Question: at what strain along [110] under uniaxial stress does the mean nearest-neighbour distance of Pt (fcc) reach 2.7597 Å, within 0.0010 Å? I answered this with PBEsol calculations in GPAW. The setting can only take the values 0, +1.5, +3 and +4.5 %.

At 0 % the result is 2.7708 Å.

Too high at the extreme setting means the remaining settings are all on one side. The next run uses +1.5 % and returns 2.7602 Å.

So +1.5 % is the answer, giving 2.7602 Å against a target of 2.7597 Å, after two runs.